We sought the strain along [001] under uniaxial stress at which the transverse strain of WMo3N4 (C2/m) reaches 0.517 % within 0.050 %, using PBEsol calculations in VASP 6.6.1. Calculations are available only at the following settings: -2, -1, +1 and +2 %.

The first setting, −1 %, gives a value of 0.248 %. Because a crystal that is stretched in one direction usually shrinks across it, a value that is too low indicates on which side the target lies. The next run was therefore made at −2 % and yielded 0.504 %. The tolerance is thus satisfied, and the search terminates after two runs.